**Search for a specified band gap among crystals that contain nitrogen**

This memo describes a search among 10 crystals that contain nitrogen for one with a band gap of 4.86 eV, within 0.07 eV. Candidates are calculated one by one with r2SCAN in the unnamed code. For all candidates, the mean atomic mass is available in advance, as given in the following table.

| candidate | structure | mean atomic mass (u) |
|---|---|---|
| BiN3 | Fm-3m | 62.8 |
| Ga2PN | I-42d | 46.1 |
| NbN | rock salt | 53.5 |
| B4AsN3 | P-43m | 20.0 |
| GaN | I4mm | 41.9 |
| Ta3N | P-3m1 | 139.2 |
| La3AlN4 | Pm | 62.5 |
| GdN | CsCl type | 85.6 |
| LaTiO2N | Imma | 46.6 |
| BN | Cmm2 | 12.4 |

The selection relies on a trend seen in earlier results for crystals that contain nitrogen: those with a higher mean atomic mass mostly have a smaller band gap. A first calculation, for La3AlN4, gives 1.04 eV. Since the result falls short of the target, the next candidate should have a lower mean atomic mass. This is BN (12.4 u), which gives 4.88 eV. This is the crystal in question, and no further candidates are examined.